Calculations with PBEsol in VASP 6.6.1 tell us at which share of Hf replaced by Ta the lattice parameter a of HfC (zinc blende) equals 4.8850 Å within 0.0100 Å. Only the settings 0, 25, 50, 75 and 100 % are available for a run, and the search stays within them.

The search begins at 100 %, which gives 4.7946 Å.

The search starts at the end of the available range, but the value there is too low. As a result, every remaining candidate lies on one side, and 50 % comes next. It yields 4.8874 Å. The result falls within the tolerance, which completes the search.